Candidates from crystals that contain indium with a target band gap

To find which of 10 crystals that contain indium reaches a band gap of 1.20 eV within 0.04 eV, the band gap is calculated for one candidate after another with PBE in CP2K.

The mean nearest-neighbour distance of each candidate is known from previous calculations:

| candidate | mean nearest-neighbour distance (Å) |
|---|---|
| AlIn2BN4 (Pm) | 1.804 |
| Na7InO4 (Cmmm) | 2.335 |
| Al3InO6 (Cm) | 1.873 |
| GaIn3N4 (Pm) | 2.084 |
| AlIn3N4 (C2/m) | 2.209 |
| InFe2BiO6 (R3) | 2.032 |
| Sc2In (P6_3/mmc) | 2.997 |
| In2CS (R3m) | 2.306 |
| InTlTe2 (I4/mcm) | 3.066 |
| In2AsP (R3m) | 2.615 |

Earlier results for crystals that contain indium show that those with a larger mean nearest-neighbour distance mostly have a smaller band gap. This guides the choice. Starting with InTlTe2 gives a band gap of 0.48 eV. Since the value is below the target, a candidate with a smaller mean nearest-neighbour distance follows: Na7InO4, at 2.335 Å. Result: 0.00 eV. Against expectation, Na7InO4 moved the result away from the target. The mean nearest-neighbour distance is a rough guide only. To bring the value up, Al3InO6 is taken next, with a smaller mean nearest-neighbour distance of 1.873 Å. It gives 1.23 eV. This is the crystal sought, and the search ends.